We searched for the pressure that brought the electronic permittivity of CaClF (P4/nmm) to 3.251, within 0.009, using PBEsol calculations performed with Quantum ESPRESSO. The grid of settings comprised 0, 2.5, 5 and 10 GPa only.

The search began at 2.5 GPa, where the value was 3.201.

As the first result lay below the target and its dependence on the setting was not yet known, the next run was made at 0 GPa. This gave 3.148.

A linear estimate from the last two runs placed the target near 4.9 GPa, so the next run was made at 5 GPa, the closest available setting. It gave 3.247.

This agreed with the target of 3.251 within the tolerance, and no more runs were needed after three runs.